Finding the share of Mg replaced by Cd that gives MgTe (R3m) a chosen lattice parameter c

At what share of Mg replaced by Cd does the lattice parameter c of MgTe (R3m) reach 11.57 Å, to within 0.01 Å? We answer this with PBEsol calculations in the unnamed code. Calculations are available only at 0, 16.7, 66.7, 83.3 and 100 %, so the answer has to be one of these settings.

Starting at 83.3 %, we find 11.54 Å. The value is below the target. With only one point we cannot tell the direction, so we try 66.7 % as well, which gives 11.53 Å.

We moved away from the target, so we reverse and run at 100 %. The result is 11.57 Å. Since this is within the tolerance of the target value, the search is complete after three runs.